Target: a volume per atom of 10.64 Å³ for WN (WC type), within 0.04 Å³. The biaxial strain in the (0001) plane is varied, and each run is calculated with PBE in GPAW 26.7.0. Calculations are available only at -3, -1.5, 0, +1.5 and +3 %.

The first run, at -3 %, gives 9.93 Å³. The result so far is too low. The search continues on the side indicated by the fact that stretching a crystal usually gives it more volume, with 0 % giving 10.32 Å³.

Fitting a straight line to the last two runs puts the target near +2.5 %. At +3 %, the nearest available setting, the result is 10.72 Å³. With the target bracketed by 0 % and +3 %, the run at +1.5 % gives 10.51 Å³. The target of 10.64 Å³ lies between the results for +1.5 % and +3 %, which are neighbouring settings, yet neither result is within tolerance. The search ends without a match. The nearest result, 10.72 Å³, comes from +3 %. Linear interpolation places the target at about +2.4 %.